We want the in-plane stress of TaTlCu2S4 (Ama2) to come to 0.62 GPa, within 0.10 GPa, by changing the biaxial strain in the (001) plane. Calculations with PBEsol in GPAW 26.7.0 show when it does. Keep in mind that runs can be done at -2.4, -1.2, +1.2 and +2.4 % and nowhere in between.

At +1.2 %, the first result is 0.41 GPa. So far the result is too low. We know that more stretching needs more tensile stress, so we move to +2.4 % and get 0.68 GPa. That is close enough to the target of 0.62 GPa, and we are done after two runs.